Question: which biaxial strain in the (110) plane brings the minimum direct gap of Sc2CuAgCl8 (P-4) to 2.396 eV, within 0.010 eV? Method: PBE in SIESTA 5.4.2. Structures were relaxed beforehand with PBEsol. Calculations can be run at 0, +1.5, +3 and +4.5 % and at no other settings.

First run: 2.334 eV at +1.5 %.
This falls short of the target. To learn which way the value moves, the next run is at 0 %. The result is 2.398 eV.
This lies close enough to the target of 2.396 eV. The search stops after two runs.